### Search over biaxial strain in the (001) plane for a chosen density of Al4AsP3 (Amm2)

For Al4AsP3 (Amm2), the biaxial strain in the (001) plane that gives a density of 2.729 g/cm³, within 0.005 g/cm³, is sought with PET-OMat-S calculations in UPET 0.3.1. Only the settings -3.6, -2.4, -1.2 and 0 % are available for runs.

The first run, at 0 %, gives 2.661 g/cm³.

Because stretching a crystal usually lowers its density, a value that is too low points to -1.2 %. That setting gives 2.695 g/cm³.

The last two runs, joined by a straight line, point to about -2.4 %. -2.4 % is the closest available and gives 2.732 g/cm³.

This is within tolerance of the target, 2.729 g/cm³, and the search ends after three runs.